Which strain along [010] under uniaxial stress brings the transverse strain of Si4Ge4Sn3Pb (Cm) to -0.314 %? We accept results within 0.030 %. Each run is done with tblite 0.8.0 at the GFN1-xTB level. Only the settings -1, -0.5, +0.5 and +1 % are available for runs.

Starting point: -1 %. This gives 0.306 %.

So far the result is too high. From physics, a crystal that is stretched in one direction usually shrinks across it. The next setting is chosen on the side this points to. -0.5 % gives 0.155 %.

The last two runs suggest, by a straight line, a setting of about +1.05 %. The closest we can use is +1 %. It gives -0.309 %.

The result falls within the tolerance. The search is done, with three runs in total.